Which of 12 crystals of space group Pm that contain oxygen has a band gap of 3.09 eV, within 0.09 eV? The band gap is calculated for one candidate at a time with optB86b-vdW in VASP 6.6.1. The structures used here come from an earlier relaxation with PBEsol.

The mean atomic mass of every candidate is already known. The table lists it.

```
candidate       mean atomic mass (u)
K2TaNbO6                       44.80
ZrHfTiPb3O9                    72.21
Al2GaInO6                      33.45
Zr2TiPb3O9                     66.39
Na6Mn2AsPC2O14                 23.14
LaScInBiO6                     60.37
LaYScBiO6                      57.77
K2NbVO6                        31.80
Pb2SeSO6                       62.14
ZrHf2TiO8                      52.01
LaScAlBiO6                     51.58
LaScTiBiO6                     53.67
```

Earlier work on crystals of space group Pm that contain oxygen shows a common tendency. Those with the higher mean atomic mass mostly also have the larger band gap. The next candidate is chosen with this in mind.

For Al2GaInO6, the first candidate, the calculation yields 2.57 eV. This is too low, so a crystal with a higher mean atomic mass comes next. It is K2TaNbO6, with a mean atomic mass of 44.80 u, and it gives 1.99 eV. Against the rule of thumb, K2TaNbO6 lies further from the target than before. The mean atomic mass is therefore not the only influence. The search goes on. The next candidate, Pb2SeSO6, has a higher mean atomic mass of 62.14 u, since the last result was too low. It gives 3.04 eV. This value is close enough to the target of 3.09 eV. The search among the crystals ends here.